**Setting the density of TiVO4 (Pmc2_1) by means of the biaxial strain in the (001) plane**

To find the biaxial strain in the (001) plane that gives TiVO4 (Pmc2_1) a density of 2.785 g/cm³ within 0.006 g/cm³, I ran a series of PBEsol calculations with GPAW. Only a fixed set of settings could be run, namely -0.75, 0, +0.75 and +1.5 %.

At -0.75 %, the first calculation yielded 2.862 g/cm³. It is known that stretching a crystal usually lowers its density. Because the current value was too high, this pointed to 0 % as the next setting, and the run there gave 2.817 g/cm³. From a straight line through the previous two runs, I estimated about +0.53 %. The nearest setting available was +0.75 %, where the value came out as 2.785 g/cm³. Since this value lies within the tolerance, no further runs were needed, and the search took three runs in total.